Finding the biaxial strain in the (010) plane that gives Si3Ge3N8 (C2) the wanted volume per atom

To find out at which biaxial strain in the (010) plane the volume per atom of Si3Ge3N8 (C2) equals 10.888 Å³ within 0.020 Å³, a series of PBE runs was made in VASP 6.6.1. The available runs cover -2.4, -1.2, 0, +1.2 and +2.4 %, and nothing in between or beyond.

Starting at 0 %, we get 10.647 Å³. The value so far is too low. Since stretching a crystal usually gives it more volume, the next setting to try is +1.2 %, which gives 10.769 Å³. A straight line through the last two runs reaches the target at about +2.4 %. The nearest available setting is +2.4 %, which gives 10.893 Å³. That counts as a match for the target, and the search ends here after three runs.